### Band gap screening across crystals of three elements

Sought: a crystal, out of 10 crystals of three elements, whose band gap is within 0.20 eV of 2.03 eV. Method: HSEsol. Program: VASP 6.6.1. One candidate per run. The calculations used structures previously relaxed with PBE. The mean atomic mass of each candidate is already known:

| candidate | structure | mean atomic mass (u) |
|---|---|---|
| Ba3WS6 | Fm-3m | 79 |
| ZrWS4 | P1 | 67 |
| GaAl3As4 | P-43m | 56 |
| ScAsO4 | I4_1/amd | 31 |
| ZrGe2O6 | C222 | 37 |
| AlGa2N3 | P3m1 | 35 |
| SnSiO4 | I-4 | 35 |
| NaNdO2 | I4_1/amd | 50 |
| Sc2InN3 | I4/mmm | 41 |
| SiSnC2 | R3m | 43 |

Trend for crystals of three elements from earlier results: higher mean atomic mass, mostly smaller band gap. The search follows this trend.

Run 1: ScAsO4, band gap 5.52 eV. The value is above the target. The next candidate, ZrWS4, has a higher mean atomic mass (67 u) and gives 0.30 eV. A straight line through the previous two results gives a mean atomic mass of about 55 u for the target. Next is GaAl3As4 (56 u), the nearest remaining, with 1.73 eV. Linear estimate from the last two points: target at a mean atomic mass of about 54 u. Closest remaining candidate: NaNdO2, at 50 u. Result: 3.71 eV. The closest result was that of GaAl3As4, 1.73 eV. By the computed values and the search rule, the wanted mean atomic mass lies between 50 u and 56 u. The list of untried candidates contains none in this range, and the search ends here without a match.